HfGeO4 (Cmmm): minimum direct gap controlled by biaxial strain in the (001) plane

Which biaxial strain in the (001) plane gives HfGeO4 (Cmmm) a minimum direct gap of 1.817 eV, to within 0.005 eV? rMS-RPBEl runs in VASP 6.6.1 settle this. Only the settings 0, +1, +2 and +3 % are available for runs.

At 0 % the first run gives 1.855 eV. Since the first run sat at one end of the range and came out too high, only the settings on the opposite side are left. +2 % is next and gives 1.784 eV.

By a straight line through the last two points, the target lies at about +1.1 %. +1 % is nearest and gives 1.818 eV. That is within the tolerance. The search stops here, after three runs.